Search over biaxial strain in the (001) plane for a chosen mean nearest-neighbour distance in ZrTiPb2O6 (P4mm)

Runs with PET-OMat-S in UPET are used to find the biaxial strain in the (001) plane at which ZrTiPb2O6 (P4mm) has a mean nearest-neighbour distance of 2.0337 Å, to within 0.0010 Å. Calculations are available only at the following settings: -3, -2, -1 and 0 %.

The first setting tried is 0 %, and the value there is 2.0492 Å. The next run uses -1 % and gives 2.0407 Å. This choice follows from the value so far being too high, since stretching a crystal usually moves its atoms apart.

Drawing a straight line through the last two results gives about -1.8 % for the target. The run is made at -2 %, the nearest available setting, and yields 2.0331 Å. As this falls within the tolerance, the search is complete.